This section determines, by PBEsol calculations in SIESTA, the biaxial strain in the (001) plane that brings the mean nearest-neighbour distance of Mg2Sn (antifluorite) to 2.954 Å with a tolerance of 0.002 Å. Calculations can be run only at the following settings: -1, 0, +1 and +2 %.

A first calculation at 0 % returns 2.928 Å.

The value so far is too low. Since stretching a crystal usually moves its atoms apart, the next setting lies on the side this indicates, and +2 % gives 2.954 Å.

This falls within tolerance, so the search is complete after two runs.